Finding the strain along [001] under uniaxial stress that gives Al4Ga4SbAs7 (Pm) a chosen volume per atom

We seek the strain along [001] under uniaxial stress at which Al4Ga4SbAs7 (Pm) has a volume per atom of 23.235 Å³, to within 0.020 Å³, and we use PET-OMAD-S in UPET 0.3.1 to find it. We can run the calculation only at -3, -2, -1 and 0 %.

A first calculation at 0 % returns 23.488 Å³. The value so far is too high. Since stretching a crystal usually gives it more volume, the next run moves to -2 %, which gives 23.221 Å³. This meets the target 23.235 Å³ within the tolerance and ends the search after two runs.